I look for the pressure at which the mean nearest-neighbour distance of SrTi2GeO6 (P4/mmm) comes to 2.0740 Å, within 0.0010 Å, using PBEsol in CP2K. I can give results for 0, 2, 4 and 6 GPa only, since these are the settings at which runs are possible.

Starting at 0 GPa, I get 2.0947 Å. Because pressure usually brings the atoms closer together and the current value is too high, the next setting to try is 2 GPa. It gives 2.0876 Å. From a straight line through the last two points, the target should lie at about 5.8 GPa. The closest setting I can use is 6 GPa, and it gives 2.0744 Å. This result is within the tolerance, which ends the search after three runs.